Using MACE-MPA-0 in MACE 0.3.16, we look for the share of Zn replaced by Cd at which the lattice parameter a of MgZn2O3 (Cm) equals 12.831 Å to within 0.050 Å. Keep in mind that calculations can be run only at 0, 25, 50, 75 and 100 %, so the answer has to be one of these settings.

The first run, at 50 %, gives 12.484 Å.

Since the result is too low and the direction is not yet known, a second run follows at 75 %, giving 12.836 Å. Since this is within the tolerance, we stop here.